**Shear modulus screening across crystals that contain indium**

Which of these 9 crystals that contain indium reaches a shear modulus of 33.5 GPa, to within 4.0 GPa? Candidates were calculated one by one, PET-MAD-S 1.6 in UPET 0.3.1. The formation energy of each candidate is known from earlier calculations:

\begin{tabular}{lr}
\hline
candidate & formation energy (eV/atom) \\
\hline
Al2GaIn3Sb3As3 (Cm) & -0.2738 \\
Y2Sc2InN5 (Immm) & -1.6356 \\
AlGaIn2Sb4 (Pmm2) & -0.2273 \\
In4Sb2AsP (R3m) & -0.2613 \\
YSc4InN6 (P2/m) & -1.7828 \\
ScInN2 (Pm) & -1.0730 \\
AgInTe2 (R-3m) & -0.2762 \\
ZrHf3In6Au6 (I-42m) & -0.3184 \\
InB3P4 (P-43m) & -0.0207 \\
\hline
\end{tabular}

In crystals that contain indium, the formation energy and shear modulus have mostly moved in opposite directions in earlier results: a higher formation energy, a lower shear modulus. That is used to pick the next candidate.

Starting with AlGaIn2Sb4, the shear modulus comes out as 23.3 GPa.

That is below target. Next is ZrHf3In6Au6, with a lower formation energy of -0.3184 eV/atom. Result: 32.8 GPa.

That is close enough to 33.5 GPa to be within the tolerance, so this crystal is the one sought.